Here I determine, with PBEsol calculations in VASP, the strain along [11-20] under uniaxial stress at which Ni3S2 (R32) has a mean nearest-neighbour distance of 2.205 Å within 0.001 Å. I can give results for -2.4, -1.6, -0.8 and 0 % only, since these are the settings at which runs are possible.

The run at 0 % comes first and gives 2.217 Å. The last result was too high. Since stretching a crystal usually moves its atoms apart, the target lies toward -1.6 %, and that run gave 2.203 Å. The runs at -1.6 % and 0 % lie on either side of the target, so I go to -0.8 % between them and obtain 2.210 Å. The closest result I obtained is 2.203 Å, for -1.6 %. It is not within the tolerance of the target. The neighbouring settings -1.6 % and -0.8 % bracket 2.205 Å, and a straight line between their results crosses it at about -1.37 %.